### CdZnS2 (P3m1): density against biaxial strain in the (0001) plane

At which biaxial strain in the (0001) plane does the density of CdZnS2 (P3m1) reach 4.64 g/cm³, within 0.01 g/cm³? Calculations with PBEsol in SIESTA answer this. Runs are possible only at -2.4, -1.2, 0, +1.2 and +2.4 %.

A run at +2.4 % comes first. It gives 4.37 g/cm³. The value so far is too low. We know that stretching a crystal usually lowers its density. This points to +1.2 % as the next setting. It gives 4.43 g/cm³. A linear estimate from the last two runs points to about -3.0 %. We run at -2.4 %, the closest setting available. The result is 4.64 g/cm³. This result meets the target. The search stops after three runs.